Question: which of the 10 crystals that contain antimony reaches an effective electron mass of 0.287 mₑ, within 0.030 mₑ? It is answered by calculating one candidate at a time with mBJ in VASP 6.6.1. The crystal structures were relaxed beforehand with another method, PBE.

Known band gaps of the candidates, from earlier calculations, are listed below.

| candidate | structure | band gap (eV) |
|---|---|---|
| TaSbO5 | I4mm | 3.1 |
| Ga6SbAs4P | R3 | 1.1 |
| CsSbH2O4 | P2_1 | 4.9 |
| K2LiSb | Cmcm | 1.8 |
| Al6SbAs4P | R3 | 2.2 |
| Al2GaIn2Sb5 | Cm | 0.8 |
| Al2InSbAs2 | Imm2 | 1.0 |
| PbSbPO6 | P312 | 3.8 |
| AlInSbP | Cm | 1.1 |
| Ga5Sb2As2P | Cm | 0.8 |

For crystals that contain antimony, earlier results suggest that a larger band gap mostly comes with a larger effective electron mass. The candidates are picked with this in mind.

First comes PbSbPO6. Its effective electron mass is 0.467 mₑ. The result lies above the target, so TaSbO5, whose band gap is smaller at 3.1 eV, is tried. It gives 0.879 mₑ. The rule of thumb fails for TaSbO5, whose result moved away from the target. Since band gap does not settle it alone, the search goes on. Since the value is too high, the search moves to a smaller band gap. The choice is Al2GaIn2Sb5 (0.8 eV), which gives 0.057 mₑ. To bring the value up, K2LiSb is taken next, since its band gap is larger (1.8 eV). The result is 0.266 mₑ. The search therefore ends here, after four runs, with the crystal that reaches 0.287 mₑ.